## Strain along [1-100] under uniaxial stress as a control parameter for the mean nearest-neighbour distance of SiC (P3m1)

For SiC (P3m1), the strain along [1-100] under uniaxial stress required to bring the mean nearest-neighbour distance to 1.8789 Å, within 0.0007 Å, was established by a series of LDA calculations with GPAW. The search is limited to the values -2, -1, 0, +1 and +2 %, at which calculations can be performed.

The first calculation, performed at 0 %, yielded 1.8770 Å. The value obtained so far was too low. Since stretching a crystal usually moves its atoms apart, the search moved to +2 %, which gave 1.8829 Å.

A linear estimate based on the last two results places the target near +0.6 %. The closest available setting is +1 %, at which 1.8803 Å was obtained. Although the target of 1.8789 Å is bracketed by the results for the neighbouring settings 0 % and +1 %, both deviate from it by more than the tolerance. The best agreement is found for +1 %, with 1.8803 Å. By linear interpolation, the target would be reached at roughly +0.6 %.